The question here is which pressure gives Ti (P6/mmm) a lattice parameter c of 2.799 Å, within 0.003 Å. It is answered by a series of PBE calculations in GPAW 26.7.0. Calculations are available only at the settings 0, 2, 4 and 8 GPa.

The first run, at 2 GPa, gives 2.814 Å. The value so far is too high. Since pressure usually shortens the lattice parameters, the next run used 4 GPa, which gave 2.800 Å. This meets the target of 2.799 Å within the tolerance, and the search concludes after two runs.